A target bulk modulus among crystals of space group R-3m that contain selenium

Which of 9 crystals of space group R-3m that contain selenium has a bulk modulus of 65.00 GPa, within 1.00 GPa? We calculate the bulk modulus with PBEsol in VASP 6.6.1, one candidate after another.

The table below collects the mean nearest-neighbour distance of every candidate from earlier calculations.

| candidate | mean nearest-neighbour distance (Å) |
|---|---|
| Sn2SeS | 2.90 |
| LiYSe2 | 2.80 |
| AlCuSe2 | 2.32 |
| LiCoSe2 | 2.46 |
| TlBiSe2 | 3.01 |
| CsYSe2 | 3.04 |
| CsLaSe2 | 3.16 |
| NaAsSe2 | 2.77 |
| CsScSe2 | 2.92 |

For crystals of space group R-3m that contain selenium, earlier results link a larger mean nearest-neighbour distance to a mostly lower bulk modulus, and the search relies on this link.

The search starts at CsScSe2, whose bulk modulus is 42.47 GPa. We continue with AlCuSe2, whose mean nearest-neighbour distance is smaller at 2.32 Å, because the last result is too low. This yields 65.47 GPa. The result matches the target within the tolerance, which identifies this crystal as the one sought.